Picking a crystal by ionisation energy from films that contain silicon

Question: which of the 13 films that contain silicon has an ionisation energy of 8.331 eV, within 0.100 eV? I calculate the ionisation energy with PBEsol in VASP, one candidate at a time. Structure relaxation was done earlier, with PBE.

Table of band gap for the candidates, taken from earlier calculations:

| candidate | crystal structure | film | band gap (eV) |
|---|---|---|---|
| SiGeO4(010) | P2_12_12 | 9.4 Å | 3.00 |
| HfTi2Si3C6(010) | Cm | 14.5 Å | 0.49 |
| SiC(11-20) | P-6m2 | 10.8 Å | 0.63 |
| SnSiO4(110) | C222_1 | 15.8 Å | 2.45 |
| MgSiP2(010) | Pna2_1 | 12.1 Å | 1.64 |
| Lu2Si3N4O3(100) | P-42_1m | 11.4 Å | 1.41 |
| Si3Ge2Sn(100) | Imm2 | 8.1 Å, H-capped | 0.80 |
| Si4Ge2SnC3(11-20) | R3m | 3.5 Å | 0.58 |
| Si5Ge2C(100) | I-4 | 5.3 Å | 0.61 |
| CaAl2SiPb(11-20) | P3m1 | 8.7 Å | 0.19 |
| Si3Ge(11-20) | P3m1 | 11.7 Å, H-capped | 1.05 |
| Mg2SiSnN4(100) | I-4 | 4.7 Å | 0.72 |
| SiGeSn2(11-20) | P3m1 | 4.3 Å, H-capped | 2.15 |

For films that contain silicon, earlier results suggest that the ionisation energy is mostly higher where the band gap is larger. I pick candidates on that basis. I begin with CaAl2SiPb(11-20) and get 3.733 eV. The result is too low. Next is SnSiO4(110), with a band gap of 2.45 eV, which is larger. It gives 8.286 eV. It matches 8.331 eV within the tolerance, so this is the crystal I wanted.